# Lattice parameter a of CdO (rock salt) as a function of pressure

Exercise: at which pressure does the lattice parameter a of CdO (rock salt) reach 4.629 Å, within 0.004 Å? We answer this with r2SCAN calculations in the unnamed plane-wave code. Consider only 0, 2, 4, 6 and 8 GPa, since runs at any other setting are not possible here.

At 2 GPa, the calculation yields 4.686 Å. The value so far is too high. Since pressure usually shortens the lattice parameters, the next setting is 6 GPa. It gives 4.648 Å. The line through the two most recent results meets the target at roughly 8.0 GPa. Rounded to an available setting, this is 8 GPa, giving 4.631 Å. This meets the target: at 8 GPa the value is 4.631 Å. The search took three runs.